Finding the pressure that gives Sc2Al2GaInN6 (C2) the wanted lattice parameter a

For Sc2Al2GaInN6 (C2), the aim was to find the pressure at which the lattice parameter a reaches 5.333 Å, to within 0.006 Å. The calculations were made with MACE-MPA-0 in MACE 0.3.16. As it stands, we can compute results at 0, 4, 8 and 16 GPa and at no other settings.

The calculation at 0 GPa, the first of the series, gave 5.396 Å.

With the result too high, I relied on the fact that pressure usually shortens the lattice parameters. That points towards 4 GPa, which gave 5.362 Å.

A linear estimate from the last two runs places the target at about 7.4 GPa. I ran the nearest available setting, 8 GPa, and obtained 5.332 Å.

As this is within the tolerance, no further runs were needed. The search took three runs in total.

The runs described above are listed below in the order in which they were made.

```
pressure (GPa)	a (Å)
0	5.396
4	5.362
8	5.332
```